Which of 12 crystals that contain germanium has a density of 5.0 g/cm³, within 0.3 g/cm³, is examined here with HSE12s in the unnamed plane-wave code, the density being calculated for one candidate at a time. The following table gives the mean atomic mass of every candidate, which is known in advance.

```
candidate,mean atomic mass (u)
BaGe2 (CdI2 type),94
VGeS4 (I4_1md),42
Mg2TiGeSe6 (R3),64
Mg2SiGeSe6 (R3),62
Cu4SiGeTe6 (Cm),93
Cu7Ge (Fm-3m),65
RuMoGe (P-6m2),90
NiGe (Pnma),66
GeO2 (rutile),35
GeS2 (rutile),46
TaRuGe (P-6m2),118
VRuGe (P-6m2),75
```

Earlier results for crystals that contain germanium show that those with a higher mean atomic mass mostly have a higher density. This trend was used to guide the choice of candidates.

1. The search is begun with GeS2, giving 3.8 g/cm³.
2. The result lies below the target. Accordingly, Mg2SiGeSe6, whose mean atomic mass of 62 u is higher, is calculated next and gives 4.8 g/cm³.

This crystal meets the target within the tolerance and is thus the one being looked for.